Which of 9 crystals of space group Cmmm has a maximum zone-centre phonon frequency without LO shift of 155.38 cm⁻¹, within 20.00 cm⁻¹? Candidates are calculated one by one, using MACE-MPA-0 in MACE 0.3.16. Earlier calculations give the following values of mean nearest-neighbour distance for the candidates.

```
candidate   mean nearest-neighbour distance (Å)
Sr3NbRu2O9                                2.156
VW3Si8                                    2.585
MnGe3Te4                                  2.957
CoCu2Pt                                   2.602
MoSiGe                                    2.638
YNbO4                                     2.050
Fe3Ni2Pt                                  2.553
CaZr2PbO6                                 2.208
Zr2TiPb3O9                                2.135
```

The selection draws on earlier results for crystals of space group Cmmm, in which a larger mean nearest-neighbour distance has mostly been accompanied by a lower maximum zone-centre phonon frequency without LO shift.

Starting with Sr3NbRu2O9, the maximum zone-centre phonon frequency without LO shift comes out at 694.24 cm⁻¹. Since the value is too high, the search moves to a larger mean nearest-neighbour distance and takes MnGe3Te4 (2.957 Å), which yields 161.29 cm⁻¹. That matches the target of 155.38 cm⁻¹, so this is the crystal being looked for.